At which biaxial strain in the (100) plane does the density of InCuPI (I2_12_12_1) reach 5.154 g/cm³, within 0.010 g/cm³? This section answers the question with PET-OMat-S calculations in UPET. Keep in mind that the settings are fixed in advance. Only -3, -1.5, 0, +1.5 and +3 % can be used.

As a starting point, we take 0 %. The result is 5.028 g/cm³.

At this point the value is too low. It is known that stretching a crystal usually lowers its density, so the search moves to −3 %. The result there is 5.150 g/cm³.

This is within the tolerance, so the search ends after two runs.